# Following the Fermi velocity of MnGaNi2 (I4/mmm) as the pressure changes, up to the target value

Using PBEsol in VASP, we look for the pressure that brings the Fermi velocity of MnGaNi2 (I4/mmm) to 4.215 ×10⁵ m/s, within 0.030 ×10⁵ m/s. Now, runs can be done at 0, 5, 10 and 15 GPa, but not at any other setting.

The first run is at 0 GPa, and it comes out at 4.314 ×10⁵ m/s.
The first run lay at the limit of the available settings, and its value is too high. Of the settings left, 10 GPa is taken next. The result is 4.024 ×10⁵ m/s.
The linear estimate from the last two runs is about 3.4 GPa. We take 5 GPa, as close as we can get, which gives 4.198 ×10⁵ m/s.
That is close enough, and with three runs made the search is finished.